Selection among crystals that contain phosphorus by elastic constant C13

Candidates: 9 crystals that contain phosphorus. The elastic constant C13 of each is calculated in turn with PBEsol in the unnamed plane-wave code until one reaches 51 GPa within 1 GPa. Mean nearest-neighbour distance for each candidate, from earlier calculations:

\begin{tabular}{lr}
\hline
candidate & mean nearest-neighbour distance (Å) \\
\hline
Al2InAs2P (I-4m2) & 2.4551 \\
Ga3CuP2Te2 (P-4m2) & 2.4333 \\
Al2InAs2P (P3m1) & 2.4364 \\
AlIn3Sb3P (R3m) & 2.5872 \\
Ga3AsPN (P3m1) & 2.1789 \\
K2ZnCdP2 (P-6m2) & 2.7776 \\
In3AsPN (P3m1) & 2.3748 \\
Pb6As3P (R-3m) & 2.9279 \\
In3Bi2P (P3m1) & 2.7251 \\
\hline
\end{tabular}

Within crystals that contain phosphorus, earlier results link a larger mean nearest-neighbour distance to a lower elastic constant C13 in most cases. The selection relies on this.

The first candidate is In3Bi2P, with an elastic constant C13 of 27 GPa. The result is below the target, so the next candidate has a smaller mean nearest-neighbour distance: In3AsPN, at 2.3748 Å. It gives 48 GPa. To raise the value, a crystal with a smaller mean nearest-neighbour distance is taken: Ga3AsPN, at 2.1789 Å. Its result is 51 GPa. This crystal is the one sought. The search is complete.